This entry searches 11 crystals that contain bromine for a formation energy of −0.94 eV/atom. A deviation of 0.06 eV/atom is accepted. Each candidate is calculated in turn with rVV10 in VASP. The table below lists one value per candidate. That value is the mean nearest-neighbour distance, taken from earlier calculations.

```
candidate  structure  mean nearest-neighbour distance (Å)
TcBrN          P-6m2                                2.379
GaSBr           Pmmn                                2.487
H3CBr         P2_1/c                                1.269
ThCaBr6         Pmma                                3.012
SrPbPBr         Pmm2                                2.852
TiGaS2Br2       Pmm2                                2.528
CrSBr           Pmmn                                2.452
CoSBr           Pmmn                                2.322
CrGaS2Br2       Pmm2                                2.483
ReBrN          P-6m2                                2.400
VMoBr6         P-31m                                2.578
```

Earlier results for crystals that contain bromine show a trend. Those with a larger mean nearest-neighbour distance mostly have a lower formation energy. This guides the choice of candidate.

Candidate one is H3CBr. The calculated value is −0.26 eV/atom. This is above the target. The next candidate should have a larger mean nearest-neighbour distance. The choice is CoSBr (2.322 Å), which gives −0.58 eV/atom. The value is too high. The search moves to a larger mean nearest-neighbour distance. For TiGaS2Br2, with 2.528 Å, the result is −1.12 eV/atom. The linear estimate from the last two results is a mean nearest-neighbour distance of roughly 2.459 Å. CrSBr, with 2.452 Å, is the closest of those left, and its result is −0.93 eV/atom. This crystal is the one that was looked for.